# Progress on a search of crystals that contain indium by maximum zone-centre phonon frequency without LO shift

This search covers 9 crystals that contain indium. The aim is a maximum zone-centre phonon frequency without LO shift of 595.68 cm⁻¹, with a tolerance of 20.00 cm⁻¹, and the maximum zone-centre phonon frequency without LO shift is computed with PET-MAD-S 1.6 in UPET for one candidate at a time.

Earlier calculations already give the mean nearest-neighbour distance for every candidate. These values are collected here.

```
candidate	structure	mean nearest-neighbour distance (Å)
BeInAs	P6_3/mmc	2.580
In2Cu	CdI2 type	2.694
Ga2InBi2P	P3m1	2.602
InCu2Au2Sn	I4mm	2.691
In2W2BC	Amm2	2.336
In5As4P	I-4m2	2.619
NbInPb2O6	P4/mmm	2.155
In5As3P2	R3m	2.590
In5SbAs2P2	Imm2	2.626
```

Earlier results for crystals that contain indium show that those with a larger mean nearest-neighbour distance mostly have a lower maximum zone-centre phonon frequency without LO shift. We use this to guide the choice of candidates.

A first run for In5As3P2 yields 322.82 cm⁻¹. This falls short of the target. A candidate with a smaller mean nearest-neighbour distance is needed, and In2W2BC, with a mean nearest-neighbour distance of 2.336 Å, gives 636.94 cm⁻¹. That is too high, so the next candidate should have a larger mean nearest-neighbour distance. We chose BeInAs, whose mean nearest-neighbour distance is 2.580 Å, and it gives 588.45 cm⁻¹. This crystal meets the target within the tolerance, so no further candidates were needed after three runs.